The task is to find the pressure that brings the elastic constant C12 of ZnSe (wurtzite) to 67.89 GPa, within 0.90 GPa. Each run is a PBEsol calculation in VASP. Runs are available only at 0, 1, 2, 3 and 4 GPa.

We begin at 0 GPa. The result is 50.57 GPa. The first run used an extreme setting. Its value is too low. Only settings on one side remain. The next run uses 1 GPa. It gives 54.61 GPa. Draw a straight line through the last two results. It meets the target near 4.3 GPa. We run the nearest setting, 4 GPa, and get 67.84 GPa. This falls within the tolerance. No further runs are needed.

All runs so far are collected below in the order in which they were carried out.

| pressure (GPa) | C12 (GPa) |
|---|---|
| 0 | 50.57 |
| 1 | 54.61 |
| 4 | 67.84 |